Screening of crystals of space group P3m1 that contain nitrogen for a target elastic constant C11

The search concerns which of 15 crystals of space group P3m1 that contain nitrogen has an elastic constant C11 of 390 GPa to within 20 GPa. Candidates are evaluated one by one using MACE-MPA-0 in MACE. The following table lists the candidates together with their volume per atom, taken from earlier calculations.

| candidate | volume per atom (Å³) |
|---|---|
| NbMoN | 12.68 |
| TaNbN | 13.37 |
| HgSiN2 | 12.52 |
| ZrTaNb4N6 | 11.13 |
| Ta2V3CN4 | 9.82 |
| TiNb4VN6 | 10.35 |
| WMo7N8 | 9.94 |
| MgGePN | 16.75 |
| HfTaNb4N6 | 11.05 |
| AlSbAsN | 20.35 |
| GaInSbN | 22.45 |
| AlIn5PN5 | 16.50 |
| Al2BN3 | 9.09 |
| NbSiN2 | 11.32 |
| Al3In3As2N4 | 17.20 |

Earlier results for crystals of space group P3m1 that contain nitrogen show that a larger volume per atom mostly goes with a lower elastic constant C11, and this trend is used to guide the choice of candidates. Calculation of the first candidate, NbMoN, gives 364 GPa. The value falls short of the target, so a candidate with a smaller volume per atom is chosen. For NbSiN2 (11.32 Å³), 403 GPa is obtained. This crystal is therefore the one sought, and the search was ended after two runs.